Our goal: tune the biaxial strain in the (110) plane until the strain normal to the plane of Si2Sn (I-4m2) comes to -0.58 %, to within 0.10 %. Each run is an r2SCAN calculation done in VASP. The settings we can run are -1.6, -0.8, +0.8 and +1.6 %, and those are the only ones available to us.

Starting at -0.8 %, we get 0.64 %.

Here the physics tells us where to go: a crystal that is stretched in a plane usually gets thinner across it. Our value is too high, so we step to +1.6 % and get -1.29 %.

The linear estimate from the last two runs is about +0.72 %. We take +0.8 %, the nearest setting we have, which gives -0.64 %.

That is within the tolerance, and the search stops after three runs.